The goal is a mean nearest-neighbour distance of 2.379 Å for CdO (rock salt), with a tolerance of 0.003 Å. We vary the share of Cd replaced by Hg and calculate each case with PET-OMAD-S in UPET. Not every setting can be computed. The runs are limited to 0, 25, 50, 75 and 100 %.

The first run, at 100 %, gives 2.414 Å. The first setting tried was the outermost one available. The value it produced was too high. Only one direction is left open. The next run uses 50 % and returns 2.378 Å. We are now within the tolerance, and the search is complete.